The question is at which share of Ge replaced by Si the mean nearest-neighbour distance of Ge (diamond) reaches 2.364 Å, within 0.003 Å, and r2SCAN calculations in the unnamed plane-wave code are used to find it. We can run the calculation at 0, 37.5, 62.5, 87.5 and 100 % and at no other setting.

A first calculation at 0 % comes out at 2.457 Å. The first run used the setting at the very end of the range, and its result was too high, so the search continued with the settings on the only side left, beginning with 37.5 %. It gave 2.410 Å. From a straight line through the last two runs, the target should be met at around 74 %. The closest setting is 62.5 %, and it gives 2.378 Å. Since the value moved the right way but fell short, 87.5 % comes next and gives 2.364 Å. That is within the tolerance of the target, so the search stops here.